Films with (110) faces that contain bromine: identification of a crystal with a target ionisation energy

The task is to find which of 13 films with (110) faces that contain bromine has an ionisation energy of 5.75 eV, within 0.06 eV. The ionisation energy is calculated for one candidate at a time with PBE in VASP. Values of mean nearest-neighbour distance for each candidate, from earlier calculations, are listed below.

```
candidate         crystal structure                     film  mean nearest-neighbour distance (Å)
Cs2PtBr4F2(110)                   –    8 Å, F at the surface                                2.521
Na2BrF(110)                  P4/mmm                    8.4 Å                                2.528
Rb2BrCl(110)                 P4/mmm                    8.7 Å                                3.466
Cs2PtBr4Cl2(110)                  –   8 Å, Cl at the surface                                2.709
Cs2PtBr6(110)                     –   8 Å, Br at the surface                                2.774
Cs2SnI4Br2(110)                Imm2                    6.9 Å                                3.025
RbBr(110)                 rock salt                    9.9 Å                                3.393
K2BrCl(110)                  P4/mmm                   13.1 Å                                3.221
Li2BrCl(110)                 P4/mmm                   21.4 Å                                2.589
CsRbSnBr6(110)                F-43m                   11.8 Å                                2.894
Cs2PtI2Br4(110)                   –    8 Å, I at the surface                                2.824
SrCa2Br2F4(110)                   –  10 Å, Br at the surface                                2.518
NaBr(110)                 rock salt                    8.5 Å                                2.890
```

In earlier results for films with (110) faces that contain bromine, mean nearest-neighbour distance and ionisation energy mostly change in opposite directions. Candidates are chosen accordingly. For Cs2PtBr4Cl2(110), the first candidate, the calculated ionisation energy is 6.39 eV. Since the value is above the target, Cs2SnI4Br2(110) is chosen next for its larger mean nearest-neighbour distance of 3.025 Å. It yields 5.81 eV. The result matches the target, which identifies this crystal as the one sought and ends the search.